The volume per atom of Sn4Se3S5 (P3m1) should come to 22.765 Å³, give or take 0.030 Å³. We vary the biaxial strain in the (0001) plane and compute the volume per atom with LDA in CP2K 2026.2. We can only run the calculations at 0, +1, +2 and +3 %.

A first calculation at +3 % returns 23.385 Å³. So far the result is too high. We know that stretching a crystal usually gives it more volume. This points to +1 %, which gives 22.978 Å³.

From the last two runs, a straight line hits the target at roughly 0.0 %. At 0 %, the closest setting, the result is 22.757 Å³. That is close enough to 22.765 Å³. The search stops after three runs.